## Crystals of space group P321: picking a crystal with the desired electronic permittivity

The target is an electronic permittivity of 2.798, with a tolerance of 0.030, among 8 crystals of space group P321. Each candidate is calculated separately with PBEsol in VASP 6.6.1.

Earlier calculations already provide the band gap of all candidates:

```
candidate,band gap (eV)
SnSiO4,2.23
Rb3Sb2Cl9,2.23
Cs3Bi2Cl9,3.00
TiGeO4,3.74
Cs3Sb2Cl9,2.16
CaH12Br2O6,4.15
K3Sb2Cl9,2.32
HfTiO4,3.55
```

For crystals of space group P321, earlier results link a larger band gap to a lower electronic permittivity in most cases. This is used to pick the next candidate.

The first candidate is K3Sb2Cl9, with an electronic permittivity of 3.418.

The last result lies above the target. Going to a larger band gap, the choice is HfTiO4 with 3.55 eV, giving 2.789.

That matches the target within the tolerance, so the search stops with this crystal.